Calculations with rev-vdW-DF2 (VASP) were run on one candidate after the other to find which of 14 crystals of space group Cm that contain sulfur has a minimum direct gap of 1.13 eV, with a tolerance of 0.04 eV.

Listed below is the mean nearest-neighbour distance for each candidate, as known from earlier calculations.

```
candidate	mean nearest-neighbour distance (Å)
BiSbTe2S	2.91
GaIn3Se3S	2.56
Ga4Se3S	2.43
W4TeSe4S3	2.49
In6Se5S	2.64
W4Se5S3	2.47
ZrSn2Se3S3	2.62
PtSn2Se5S	2.59
Bi2Te2S	2.85
WMoTe2S2	2.51
Sb4Te4SeS	2.92
Bi3SbTeSe3S2	2.86
GeBiSbS4	2.65
Al2SeS	2.38
```

Earlier results for crystals of space group Cm that contain sulfur show that those with a larger mean nearest-neighbour distance mostly have a smaller minimum direct gap. This trend guided the choice of candidates.

To begin, W4Se5S3 is taken, giving a minimum direct gap of 1.30 eV. The value lies above the target. The search therefore moves to WMoTe2S2, whose mean nearest-neighbour distance of 2.51 Å is larger, and obtains 1.13 eV. This matches 1.13 eV within the tolerance, and the search ends with this crystal.